The search covers 13 crystals of space group Fmm2 and seeks a volume per atom of 32.5 Å³, within 0.8 Å³. Each step is one PBEsol calculation in GPAW 26.7.0.

For all candidates, the mean atomic mass is already available:

| candidate | mean atomic mass (u) |
|---|---|
| NiAg10PdSn4 | 107.42 |
| Cu3BiTe4 | 113.75 |
| Ga2Ag2Te3Se | 102.12 |
| Na4P3C4N | 20.58 |
| Ag2HgSnTe4 | 130.68 |
| MgZn3Se2S2 | 55.31 |
| Al3InSb2As2 | 73.64 |
| FeCoNi2B2 | 42.30 |
| TiAl5AgW2 | 73.15 |
| CuPd5As2P2 | 80.74 |
| In4Te2SeS | 103.19 |
| Cs4Ge3S3 | 84.57 |
| NbVWSi6 | 55.13 |

The choice uses a trend from earlier results for crystals of space group Fmm2: where the mean atomic mass is higher, the volume per atom is mostly larger.

1. The search starts with FeCoNi2B2, which gives 8.6 Å³.
2. The value falls short of the target, so the choice moves to a higher mean atomic mass. Ag2HgSnTe4 (130.68 u) gives 32.8 Å³.

This matches the target of 32.5 Å³, so this crystal is the one sought. The search ends after two runs.